We have 13 crystals of three elements and want the one whose maximum zone-centre phonon frequency without LO shift is 710.0 cm⁻¹, give or take 40.0 cm⁻¹. Each candidate is calculated separately with PET-OMAD-S in UPET 0.3.1. For each candidate, the mean nearest-neighbour distance is known from earlier work. The table lists them.

| candidate | structure | mean nearest-neighbour distance (Å) |
|---|---|---|
| Al2CS | P3m1 | 2.035 |
| Al6Cu2Ru | I4/mmm | 2.489 |
| Zr2SiGe | Immm | 2.731 |
| LiZnH2 | P4/mmm | 1.909 |
| TiSi3C4 | Cm | 1.776 |
| Si2GeSn | Pmm2 | 2.445 |
| TaInO4 | P2/c | 1.965 |
| GeSn2C | Pmm2 | 2.231 |
| TaNbC2 | P-4m2 | 2.076 |
| YGa2Pd | Cmmm | 2.633 |
| Hg2TeS | P-4m2 | 2.636 |
| VWSi4 | Cmmm | 2.559 |
| Sr6GaP5 | P6_3/mcm | 2.749 |

Looking at earlier results for crystals of three elements, the ones with a larger mean nearest-neighbour distance mostly show a lower maximum zone-centre phonon frequency without LO shift, so the mean nearest-neighbour distance serves as a guide in the choice. Starting with YGa2Pd, the result is 260.9 cm⁻¹. The result is below the target, so I moved to a crystal with a smaller mean nearest-neighbour distance, namely GeSn2C (2.231 Å). That gives 622.2 cm⁻¹. The linear estimate through the last two runs is a mean nearest-neighbour distance near 2.133 Å. The best match left is TaNbC2, with 2.076 Å, giving 718.2 cm⁻¹. So this crystal is the one, found after three runs.